The aim here is to find at which pressure the band gap of Zr2Al2O7 (C2/m) comes to 3.401 eV, within 0.030 eV. I answer this with LDA calculations in CP2K 2026.2. For the geometries, I used structures relaxed beforehand with a different method, r2SCAN. Calculations can be carried out only at the following settings: 0, 4, 8 and 12 GPa.

My first run used 0 GPa and gave a value of 3.479 eV.

Starting from an extreme setting gave a value that was too high. With every remaining setting on one side, 4 GPa was tried next, and the result was 3.354 eV. No available setting reached the target. The neighbouring settings 0 GPa and 4 GPa gave results on either side of 3.401 eV, but neither fell within the tolerance. The closer of the two was 4 GPa, with 3.354 eV, and a linear interpolation between them places the target at about 2.5 GPa.